**Screening point defects in crystals that contain germanium for a target change in volume per atom**

The aim here is to find which of 13 point defects in crystals that contain germanium has a change in volume per atom of 1.58 % within 0.20 %, calculating the change in volume per atom with PET-MAD-S 1.6 in UPET for one candidate at a time.

The table below lists the distance to the site's neighbours of each candidate, as known from earlier calculations.

| candidate | crystal structure | defect | mean distance to neighbours (Å) |
|---|---|---|---|
| Si4GeC3 | Amm2 | Ga-doped, cell of 32 atoms | 2.14 |
| Si6GeSn | P-42m | P-doped, cell of 32 atoms | 2.36 |
| Si2GeC | R3m | B-doped, cell of 64 atoms | 2.07 |
| SiGe2Sn3 | P3m1 | Al-doped, cell of 24 atoms | 2.55 |
| SiGe | Pm | Ga-doped, cell of 24 atoms | 2.39 |
| Si2Ge | P3m1 | B-doped, cell of 54 atoms | 2.09 |
| GaCuGe2O6 | R3 | Al-doped, cell of 40 atoms | 1.93 |
| Si3GeSn4 | R3m | 25% In, +1% biaxial strain in the (0001) plane | 2.82 |
| WSiGe | Amm2 | In-doped, cell of 24 atoms | 2.77 |
| Si5Ge | I-4m2 | Sb-doped, cell of 30 atoms | 2.59 |
| Ti2SiGe | P2_1/m | Hf-doped, cell of 32 atoms | 2.69 |
| Si4GeSn2C5 | Pm | Al-doped, cell of 24 atoms | 2.13 |
| TaSiGe | P3_212 | V-doped, cell of 27 atoms | 2.69 |

Among point defects in crystals that contain germanium, a larger distance to the site's neighbours has mostly gone along with a larger change in volume per atom in earlier results, which served as a guide in this search.

The first calculation, for Al-doped SiGe2Sn3, gives a change in volume per atom of -1.98 %. Being too low, the result leads to Si3GeSn4 with 25% In, a candidate with a larger distance to the site's neighbours of 2.82 Å. Its calculation gives 1.47 %. This is the crystal that was sought, and the search ends here.